Task: pick out, from 8 crystals of space group Pmm2, one with a band gap of 4.88 eV (within 0.10 eV). The band gap comes from PBE0 runs in VASP, one crystal per run. The calculations used structures already relaxed with a different method, LDA. The mean atomic mass of each candidate is known in advance. Here it is.

| candidate | mean atomic mass (u) |
|---|---|
| Cd4Te2SeS | 102 |
| BaSrZrTiO6 | 46 |
| Cd4Se3S | 90 |
| Cd4Te3S | 108 |
| BaSrTiSnO6 | 49 |
| BaSrHfTiO6 | 55 |
| Si2GeSn | 62 |
| Ba2HfTiO6 | 60 |

Earlier work on crystals of space group Pmm2 helps here. In those crystals, the band gap mostly falls as the mean atomic mass rises. So we pick candidates accordingly. The first candidate is Si2GeSn. Its band gap comes out at 1.31 eV. That is too low. So we pick a crystal with a lower mean atomic mass: BaSrZrTiO6, whose mean atomic mass is 46 u. It gives 4.85 eV. That is the crystal we wanted. It took two runs.